I wanted to find, among 12 crystals of space group Cm, one with a maximum zone-centre phonon frequency without LO shift of 379.83 cm⁻¹ give or take 10.00 cm⁻¹. Each candidate was calculated in turn with PBEsol in the unnamed plane-wave code. For each candidate, the volume per atom is known from earlier calculations and is shown below.

```
candidate,volume per atom (Å³)
MgZnCdO3,13.077
SiGe3Sn2N8,10.760
AlGa2In2P5,22.151
ZnGaAgSe3,23.666
Ti3SeS2,15.038
ZnGaAuSe3,23.564
AlIn3As4,26.715
ZnGaCuSe3,21.795
Mg2Cd3Te3Se2,30.918
MgAu2SiSe3S,23.118
SiSnPb8,38.053
Al5Ga3Sb4As4,26.319
```

For crystals of space group Cm, earlier results show that those with a larger volume per atom mostly have a lower maximum zone-centre phonon frequency without LO shift, so I used that to guide the choice.

1. The first candidate is AlIn3As4, and its maximum zone-centre phonon frequency without LO shift comes out as 330.09 cm⁻¹.
2. That is too low. The next candidate has a smaller volume per atom. It is ZnGaAgSe3, at 23.666 Å³, and it gives 262.18 cm⁻¹.
3. That result for ZnGaAgSe3 goes against the trend, so the volume per atom alone doesn't decide it. I continued from this point. To bring the value up, ZnGaCuSe3 is chosen for its smaller volume per atom (21.795 Å³). Result: 259.09 cm⁻¹.
4. That result for ZnGaCuSe3 goes against the trend, so the volume per atom alone doesn't decide it. I continued from this point. To bring the value up, Ti3SeS2 is chosen for its smaller volume per atom (15.038 Å³). Result: 375.22 cm⁻¹.

So this is the crystal I was looking for.